Calculations with r2SCAN+rVV10 in the unnamed plane-wave code are used to search 11 crystals of space group C2 for a band gap of 4.621 eV, within 0.200 eV. One candidate is calculated at a time.

The candidates and their volume per atom, as obtained in earlier calculations, are listed in the table below.

| candidate | volume per atom (Å³) |
|---|---|
| Ga2Cu2Se3S | 20.686 |
| ZrPdSi2Ge2 | 16.361 |
| AgAuSn6Bi2 | 26.279 |
| Cd2Ge2AsP3 | 22.856 |
| V2MnCdO7 | 13.027 |
| ZrNiSi2Ge2 | 15.602 |
| AuPtSn6Bi2 | 25.492 |
| Li4GeCO6 | 9.595 |
| Li4TiCO6 | 9.771 |
| LaYNb2O8 | 12.974 |
| NiPd5C2 | 12.447 |

Earlier results for crystals of space group C2 show that those with a larger volume per atom mostly have a smaller band gap. This guides the choice of the next candidate. Starting with AgAuSn6Bi2, the calculation yields a band gap of 0.000 eV. Since the result falls short of the target, the next candidate should have a smaller volume per atom. This is NiPd5C2 (12.447 Å³), which gives 0.000 eV. The result lies below the target, so Li4GeCO6 is taken next because of its smaller volume per atom of 9.595 Å³. It gives 5.012 eV. A linear estimate from the last two results places the target near a volume per atom of 9.817 Å³. The closest remaining candidate is Li4TiCO6, at 9.771 Å³. Its result is 4.635 eV. The crystal sought has thus been found after four runs.